Using r2SCAN in VASP, the pressure was adjusted from run to run to bring the band gap of Cs2TiCl6 (Fm-3m) to 2.48 eV, within 0.01 eV. The available settings are limited to 0, 2, 4 and 6 GPa.

The first run, at 0 GPa, gives 2.59 eV.

The first run used a setting at one end of the available range, and its value was too high. Only settings on one side therefore remain, and the next is 4 GPa, which gives 2.50 eV.

The direction was correct but the step too short. A run at 6 GPa returns 2.48 eV.

That lies close enough to 2.48 eV, and the search stops after three runs.